## Longitudinal speed of sound across crystals of space group Cmcm: searching for a target value

The question is which of 9 crystals of space group Cmcm has a longitudinal speed of sound of 3.97 km/s, within 0.09 km/s. The longitudinal speed of sound is calculated with SevenNet-0 in SevenNet 0.13.0, one candidate at a time. The mean atomic mass is already known for every candidate, as listed below.

| candidate | mean atomic mass (u) |
|---|---|
| GdCN2F | 43.3 |
| MgHf2O5 | 57.7 |
| Ca4BiSbO | 72.4 |
| MgWO4 | 45.4 |
| ZrHfAl6 | 54.0 |
| MgZr2O5 | 35.8 |
| TaCrO4 | 49.5 |
| LaCN2F | 39.6 |
| CaRuO3 | 37.8 |

A rule of thumb from earlier work on crystals of space group Cmcm: where the mean atomic mass is higher, the longitudinal speed of sound is mostly lower. This guides the choice here.

Starting with MgZr2O5, the result is 7.01 km/s.

The result is above the target, so I moved to a crystal with a higher mean atomic mass, namely Ca4BiSbO (72.4 u). That gives 3.91 km/s.

So this crystal is the one, found after two runs.